Using PBEsol in the unnamed plane-wave code, we look for the biaxial strain in the (11-20) plane that brings the strain normal to the plane of CdSe (wurtzite) to 1.87 %, within 0.20 %. Keep in mind that the settings are fixed in advance. Only -1.6, -0.8, +0.8 and +1.6 % can be used.

At −0.8 %, the first run gives a value of 0.92 %. At this point the value is too low. It is known that a crystal that is stretched in a plane usually gets thinner across it, so the search moves to −1.6 %. The result there is 1.88 %. The run at −1.6 % gives 1.88 %, which is close enough to 1.87 %. In total, the search took two runs.